For TiSnN2 (R-3m), the density depends on the pressure. Using LDA in VASP, we search for the pressure that gives 7.23 g/cm³, within 0.03 g/cm³. Consider only 0, 5, 10 and 15 GPa, since runs at any other setting are not possible here.

We begin at 0 GPa and obtain 6.86 g/cm³. The current result is too low. It is known that pressure raises the density. The search therefore moves to 10 GPa, which gives 7.22 g/cm³. The result is within the tolerance of the target value, so no further run is needed. The search took two runs.